This search covers 10 crystals of three elements and targets a Young's modulus of 173.2 GPa within 10.0 GPa. The Young's modulus is calculated for each candidate in turn, with SOGGA11 in VASP 6.6.1.

Earlier calculations give the mean nearest-neighbour distance of each candidate, listed below.

```
candidate  structure  mean nearest-neighbour distance (Å)
RuSbO3           R3c                               2.0676
ZnGeAs2        I-42d                               2.4437
Ca2AuP       Heusler                               3.1424
ScInN2        P4/nmm                               2.2504
B3PN2           Imm2                               1.6312
Mg3BN3        P4/mmm                               1.7576
ZnSnAs2        I-42d                               2.5124
Sr2AuP       Heusler                               3.3200
V2SnC       P6_3/mmc                               2.2922
Ba2AuP       Heusler                               3.4390
```

Earlier results for crystals of three elements show that those with a larger mean nearest-neighbour distance mostly have a lower Young's modulus, which guides our choice among them.

The first result, for B3PN2, is 585.2 GPa.

The value is above the target. The next candidate should have a larger mean nearest-neighbour distance. Ca2AuP has 3.1424 Å, and it gives 73.4 GPa.

The value is too low, and ZnSnAs2, having a smaller mean nearest-neighbour distance of 2.5124 Å, is therefore examined. It gives 65.7 GPa.

For ZnSnAs2, the value went the wrong way despite its mean nearest-neighbour distance, which shows that other factors matter too. The search goes on. Since the value falls short, we try RuSbO3, whose mean nearest-neighbour distance is smaller at 2.0676 Å. It gives 167.2 GPa.

This crystal is the one we were looking for, and the search ends here after four runs.